Search for a target bulk modulus among crystals of space group Amm2 that contain phosphorus

Among 10 crystals of space group Amm2 that contain phosphorus, I want the one whose bulk modulus comes to 76.5 GPa within 4.0 GPa. The bulk modulus is calculated with PBEsol in VASP, candidate by candidate. Table of mean nearest-neighbour distance for the candidates, taken from earlier calculations:

\begin{tabular}{lr}
\hline
candidate & mean nearest-neighbour distance (Å) \\
\hline
GaIn3SbP3 & 2.4862 \\
GaIn3Sb2P2 & 2.5617 \\
GaIn3P4 & 2.4526 \\
B4AsP3 & 1.9660 \\
Al4AsP3 & 2.3793 \\
Al2Ga2Sb3P & 2.5224 \\
TiPN3 & 1.6992 \\
GaIn3As2P2 & 2.4952 \\
Al2In2SbAs2P & 2.5041 \\
AlIn3As3P & 2.5052 \\
\hline
\end{tabular}

Earlier results for crystals of space group Amm2 that contain phosphorus show that those with a larger mean nearest-neighbour distance mostly have a lower bulk modulus. I use this to choose the next candidate.

For TiPN3, the first candidate, the bulk modulus is 184.0 GPa. Too high, so next a crystal with a larger mean nearest-neighbour distance: Al4AsP3, at 2.3793 Å. It gives 83.1 GPa. The linear estimate from the last two results is a mean nearest-neighbour distance of roughly 2.4238 Å. The closest remaining candidate is GaIn3P4, at 2.4526 Å. Result: 69.8 GPa. Stopping the search. The rule I followed, together with the results so far, points to a mean nearest-neighbour distance between 2.3793 Å and 2.4526 Å for the crystal I am after. I have no untried candidate in that window. Of everything I computed, Al4AsP3 came closest, at 83.1 GPa.